Question: which of 11 crystals of space group R3m has a volume per atom of 10.8 Å³, within 0.6 Å³? Volume per atom was calculated one candidate at a time with MACE-MPA-0 in MACE 0.3.16. Candidates with their known mean atomic mass:

| candidate | mean atomic mass (u) |
|---|---|
| Sc2Hf3PC4 | 70 |
| Cd7Se2S5 | 79 |
| Ge2TeSe | 88 |
| AlAgTe2 | 98 |
| GaInAs2 | 84 |
| Sn3CO8 | 41 |
| MgGa2O4 | 33 |
| Al3In2Sb2As3 | 78 |
| Sc2O3 | 28 |
| ZnBeTe2 | 82 |
| ZrNbCN | 53 |

The choice is guided by earlier results for crystals of space group R3m, where a higher mean atomic mass mostly came with a larger volume per atom. ZnBeTe2 first: 26.3 Å³. The result is too high. MgGa2O4, whose mean atomic mass is 33 u and so lower, gives 10.6 Å³. This crystal meets the target within the tolerance. Total: two runs.